# A crystal with a chosen maximum zone-centre phonon frequency without LO shift among crystals of four elements

The question is which of 12 crystals of four elements has a maximum zone-centre phonon frequency without LO shift of 219.7 cm⁻¹, to within 20.0 cm⁻¹. We answer it with PBE calculations in the unnamed plane-wave code, one candidate at a time.

We list the known mean atomic mass of all candidates below.

```
candidate   structure  mean atomic mass (u)
RbCd2AsSe       I-4m2                    93
ZnCd5SeS5        P3m1                    72
La2NiSnO6      P2_1/c                    55
ZnBe3Te2S2        R3m                    51
Sr2RuSnO6        I4/m                    49
TaInGe2O6      P4/mmm                    54
Mg2TaAlO6       Fm-3m                    35
BaZrAg2Te4       Cmm2                   119
Ti2Pb2N3F3       Pmmm                    61
RbZn2AsSe       I-4m2                    74
Ba2NiMoO6       Fm-3m                    53
K2Li2GeSe4       Fddd                    53
```

The choice follows a trend from earlier results for crystals of four elements: those with a higher mean atomic mass mostly show a lower maximum zone-centre phonon frequency without LO shift. The search begins with Sr2RuSnO6, which yields 677.1 cm⁻¹. To bring the value down, we select RbZn2AsSe, whose mean atomic mass of 74 u is higher, and obtain 206.7 cm⁻¹. This crystal therefore matches the target of 219.7 cm⁻¹, and the search stops after two runs.